At what biaxial strain in the (100) plane does the band gap of CsPbIBr2 (P4/mmm) come to 1.22 eV, within a tolerance of 0.01 eV? This is settled by calculations at the PBEsol level in VASP. Calculations are, however, available only at -0.8, 0, +0.8 and +1.6 %, so the answer must be drawn from these settings alone.

The first run, at 0 %, gives 1.25 eV. As the value is above the target and the direction is not yet known, a second point is taken at +1.6 %, giving 1.30 eV.

On a linear estimate, the target should be met at approximately −0.96 %. The closest setting on offer is −0.8 %, and there the result is 1.21 eV. With the target met to within the tolerance, nothing further is required.